## Search over biaxial strain in the (0001) plane for a chosen strain normal to the plane of Li3Fe3PdO8 (R-3m)

The strain normal to the plane of Li3Fe3PdO8 (R-3m) was to be brought to -0.52 %, within 0.10 %, by choosing the biaxial strain in the (0001) plane. Each run used r2SCAN in VASP. Runs were possible only at -1.6, -0.8, +0.8 and +1.6 %.

The first run, at -1.6 %, gave 1.03 %.

The value so far was too high. Since a crystal that is stretched in a plane usually gets thinner across it, the next run used +0.8 %, which gave -0.52 %. As this lay within the tolerance, the search stopped here, having used two runs.